**Search over the strain along [001] under uniaxial stress for a desired volume per atom of TiO2 (I4_1/amd)**

We want to find the strain along [001] under uniaxial stress at which TiO2 (I4_1/amd) has a volume per atom of 11.596 Å³, allowing a tolerance of 0.006 Å³. The calculations use PBE in VASP 6.6.1. The available settings for this search are -2.25, -1.5, -0.75 and 0 %, so the answer has to be taken from these alone.

At 0 %, the starting point, the result is 11.704 Å³. With the value too high, the choice of the next setting follows from the fact that stretching a crystal usually gives it more volume. Accordingly, -0.75 % is tried next, and it yields 11.668 Å³. From a straight line through the latest two values, the target falls at roughly -2.25 %. Running the nearest setting, -2.25 %, gives 11.592 Å³. The result is close enough to the target of 11.596 Å³, and the search stops after three runs.